# Search for a target density among crystals of space group P4/mmm

Which of 10 crystals of space group P4/mmm has a density of 15.0 g/cm³, within 0.2 g/cm³? The density is calculated for one candidate at a time with MACE-MPA-0 in MACE 0.3.16.

The candidates, with their known mean atomic mass:

\begin{tabular}{lr}
\hline
candidate & mean atomic mass (u) \\
\hline
Fe2PdRh & 80.3 \\
MnNi6Pt & 75.3 \\
Al4CuPt & 61.1 \\
Ca2RuPbO6 & 48.4 \\
Sn4Te3Se & 117.1 \\
CrPdPt2 & 137.1 \\
MnFeMo2 & 75.7 \\
NbCrSiC & 46.2 \\
LiZnH2 & 18.6 \\
MnFeCo2 & 57.2 \\
\hline
\end{tabular}

For crystals of space group P4/mmm, earlier results indicate that the density mostly rises with the mean atomic mass: a higher mean atomic mass usually means a higher density. This informs the selection.

Starting with Fe2PdRh, the result is 9.6 g/cm³. To raise the result, CrPdPt2, with a higher mean atomic mass of 137.1 u, is calculated next: 15.1 g/cm³. This meets the target of 15.0 g/cm³ within the tolerance, so the crystal is the one looked for.